## Screening crystals of four elements for a chosen maximum zone-centre phonon frequency without LO shift

We seek a crystal among 9 crystals of four elements with a maximum zone-centre phonon frequency without LO shift of 757 cm⁻¹, within 20 cm⁻¹. The maximum zone-centre phonon frequency without LO shift is computed for one candidate at a time. The calculations use SevenNet-l3i5 in SevenNet 0.13.0. Below, each candidate appears with its known mean atomic mass.

<table>
<tr><th>candidate</th><th>structure</th><th>mean atomic mass (u)</th></tr>
<tr><td>ScZn2AuPd4</td><td>R-3m</td><td>99.80</td></tr>
<tr><td>Al6CoCu4Rh</td><td>P2/m</td><td>48.16</td></tr>
<tr><td>LaTi2BiO6</td><td>P4/mmm</td><td>53.96</td></tr>
<tr><td>AlGaCu2O4</td><td>C2/m</td><td>35.97</td></tr>
<tr><td>Al4NiPt2Ir</td><td>Pmm2</td><td>93.63</td></tr>
<tr><td>BaSr2Ti3O9</td><td>P-3m1</td><td>40.01</td></tr>
<tr><td>Y2Hf2InN5</td><td>R-3m</td><td>71.96</td></tr>
<tr><td>SiSnPb2O8</td><td>Immm</td><td>57.43</td></tr>
<tr><td>LaYSc2O6</td><td>P4/mmm</td><td>41.37</td></tr>
</table>

We limit the rule to crystals of four elements. For these, earlier results show that a higher mean atomic mass mostly means a lower maximum zone-centre phonon frequency without LO shift. The next candidate is chosen accordingly. LaTi2BiO6 is calculated first. Its maximum zone-centre phonon frequency without LO shift is 645 cm⁻¹. The value is too low. We choose LaYSc2O6, whose mean atomic mass is lower, at 41.37 u. It returns 759 cm⁻¹. This matches the target of 757 cm⁻¹. The crystal sought is found after two runs.